# Tuning the band gap of TaCuS3 (Pnma) by biaxial strain in the (001) plane

Runs with PBEsol in VASP determine at which biaxial strain in the (001) plane the band gap of TaCuS3 (Pnma) comes to 0.395 eV, within 0.004 eV. The available settings are limited to 0, +0.5, +1 and +1.5 %.

A first run at 0 % yields 0.330 eV. Run one, at the limit of the range, gave too low a value, which leaves the settings on one side. Of these, +0.5 % is next and yields 0.371 eV. A straight line through the last two runs reaches the target at about +0.79 %. The nearest available setting, +1 %, gives 0.397 eV. This meets the target within the tolerance. The search ends after three runs.